### Which strain along [111] under uniaxial stress gives the wanted minimum direct gap for Si3SnC4 (P-43m)

At which strain along [111] under uniaxial stress does the minimum direct gap of Si3SnC4 (P-43m) equal 1.71 eV, within 0.01 eV? Calculations with PBEsol in VASP 6.6.1 settle it. Settings are fixed in advance. They are -3.6, -2.4, -1.2 and 0 %, and runs are possible at these only.

The opening run uses 0 %. It yields 1.77 eV. No setting lies past the one used first. That first value was too high. The search can therefore move in one direction only. It moves to -2.4 %, which gives 1.65 eV. A straight line through the last two runs reaches the target at about -1.2 %. The nearest available setting is -1.2 %. It gives 1.71 eV. That is close enough to 1.71 eV. No further runs are needed.